Selection of a crystal by bulk modulus among crystals that contain sulfur

Which of 11 crystals that contain sulfur has a bulk modulus of 59 GPa within 1 GPa? Candidates are calculated one after the other with Stillinger-Weber in LAMMPS. Values of volume per atom for each candidate, from earlier calculations, are listed below.

```
candidate     structure  volume per atom (Å³)
Hg5SeS4             R3m                  25.7
Hg6TeSe3S2         P3m1                  27.9
Zn6Se5S              Cm                  22.3
Cd5Se4S            Imm2                  27.1
Zn2Cd2HgS5           Cm                  22.8
Cd2Hg2Te2SeS       Pmm2                  29.9
Zn5Hg2TeS6          R3m                  22.6
Cd4HgS5           I-4m2                  24.9
Cd2HgSeS2          Imm2                  25.9
ZnHg3Te2SeS          Cm                  28.4
Cd12TeSe2S9        P31m                  26.0
```

The selection uses a trend from earlier results for crystals that contain sulfur: where the volume per atom is larger, the bulk modulus is mostly lower.

Hg6TeSe3S2 is calculated first and gives 54 GPa.

Since the value is below the target, Cd5Se4S is chosen next for its smaller volume per atom of 27.1 Å³. It yields 55 GPa.

Too low. Moving to a smaller volume per atom, the next run is Cd12TeSe2S9 (volume per atom 26.0 Å³), with a result of 58 GPa.

The crystal therefore matches the target, and no further candidates are needed.